### Finding the strain along the line at right angles to a shortest lattice vector under uniaxial stress that gives Mo2Se3S (single layer) the wanted minimum direct gap

The task here is to find the strain along the line at right angles to a shortest lattice vector under uniaxial stress at which Mo2Se3S (single layer) has a minimum direct gap of 1.751 eV, allowing 0.006 eV either way. The calculations use r2SCAN in VASP. The geometries were fixed in advance by a relaxation with PBEsol, and these calculations used them as they were. I can only run the calculation at the following settings: -1, 0, +1 and +2 %.

At 0 % the calculation gives 1.718 eV. The value is too low. With only one run I cannot tell in which direction to move, so I try +2 % next and obtain 1.636 eV.

Fitting a straight line through the two latest runs, I estimate -0.8 %. At -1 %, the closest setting available, the value is 1.748 eV. With this I have reached 1.751 eV within the tolerance, after three runs in all.